The aim was to find, among 10 crystals that contain phosphorus, one whose band gap is 0.538 eV to within 0.090 eV. I used optB88-vdW in SIESTA 5.4.2 and calculated one candidate at a time. The structures used here were relaxed beforehand with r2SCAN. Below, each candidate is listed with its known mean atomic mass.

\begin{tabular}{lr}
\hline
candidate & mean atomic mass (u) \\
\hline
InP (NiAs type) & 73 \\
GaAlP2 (R3m) & 40 \\
Ga3In3AsP5 (P3m1) & 65 \\
AlGaSbP (Pmm2) & 62 \\
Na4PC4N3 (Fmm2) & 18 \\
GaP (zinc blende) & 50 \\
AlGaSbP (I-4m2) & 62 \\
Al3In5P8 (C2/m) & 56 \\
Na2PC2N (Pmm2) & 19 \\
Al2Ga2SbP3 (Amm2) & 51 \\
\hline
\end{tabular}

For crystals that contain phosphorus, earlier results indicate that a higher mean atomic mass mostly goes with a smaller value of band gap, and I chose the candidates with this in mind. A first run for Na2PC2N gives 2.307 eV. That is too high, so I turned next to a crystal with a higher mean atomic mass: GaP, whose mean atomic mass is 50 u. It gives 1.630 eV. Too high, so I looked for a higher mean atomic mass and took Ga3In3AsP5 (65 u). The result is 0.542 eV. I therefore take this crystal as the answer to the search, after three runs in total.